# Adjustment of biaxial strain in the (0001) plane to meet a minimum direct gap specification for ScInO3 (R32)

To find the biaxial strain in the (0001) plane that brings the minimum direct gap of ScInO3 (R32) to 3.2 eV (within 0.1 eV), a series of optB86b-vdW calculations was run in VASP. All geometries come from an earlier relaxation with PBEsol. Only the following settings can be checked: 0, +1, +2 and +3 %.

A first calculation at +3 % returns 2.6 eV. Too low at the extreme setting means every candidate left lies on one side of it. The next run uses +1 % and returns 3.0 eV. The next setting comes from a straight line through the last two runs, which hits the target at roughly 0.0 %. Nearest available is 0 %, with 3.2 eV. Since this is within tolerance, the search ends after three runs.